### Finding the strain along [110] under uniaxial stress that gives Zr4Co7Ge6 (Im-3m) a target volume per atom

This search asks at which strain along [110] under uniaxial stress the volume per atom of Zr4Co7Ge6 (Im-3m) reaches 13.82 Å³, within 0.01 Å³. PET-OMAD-S calculations in UPET answer it. The data set contains runs at -0.5, 0, +0.5 and +1 % only.

The search begins at +0.5 %, which gives 13.89 Å³. So far the result is too high. Because stretching a crystal usually gives it more volume, the next run uses 0 % and obtains 13.85 Å³. A straight line through the two latest runs hits the target at roughly -0.37 %. At -0.5 %, the nearest available setting, the result is 13.82 Å³. That matches the target of 13.82 Å³ within the tolerance, and the search ends after three runs.